Out of 11 films with (001) faces, I wanted one whose ionisation energy came to 7.39 eV within 0.10 eV. I ran PBE+rVV10L calculations in VASP, one candidate after another. The crystal structures had been relaxed with PBE before these calculations.

Earlier calculations had given the band gap for every candidate, listed below.

| candidate | crystal structure | film | band gap (eV) |
|---|---|---|---|
| TlBr(001) | rock salt | 6.8 Å | 2.98 |
| HfSnO4(001) | P2/c | 10.6 Å | 2.12 |
| Mg2ZnO3(001) | – | 9 Å, Mg at the surface | 1.24 |
| LuN(001) | rock salt | 4.7 Å | 0.73 |
| MgTiN2(001) | Pnma | 3.6 Å | 1.96 |
| MgZnCdO3(001) | – | 9 Å, Cd at the surface | 0.17 |
| LuTaO4(001) | P2/c | 5.2 Å | 3.23 |
| CaMgZnO3(001) | – | 9 Å, Ca at the surface | 1.25 |
| Ge(001) | P4_32_12 | 8.9 Å, H-capped | 1.30 |
| TiO2(001) | Pnma | 9.1 Å | 2.44 |
| ZrSiO4(001) | I4_1/a | 10.6 Å | 3.96 |

For films with (001) faces, a larger band gap had mostly gone with a higher ionisation energy in earlier results. I chose candidates with that in mind.

My first pick was MgZnCdO3(001), with a result of 4.52 eV.

That was too low, so I took a crystal with a larger band gap next: TiO2(001), with a band gap of 2.44 eV. It gave 6.59 eV.

A straight line through the last two results put the target at a band gap of about 3.32 eV. Of the crystals left, LuTaO4(001) came nearest (3.23 eV), and it gave 6.77 eV.

The result was below the target, so the next candidate needed a larger band gap. I chose ZrSiO4(001) (3.96 eV), which gave 7.40 eV.

With this crystal inside the tolerance, the search was complete after four runs.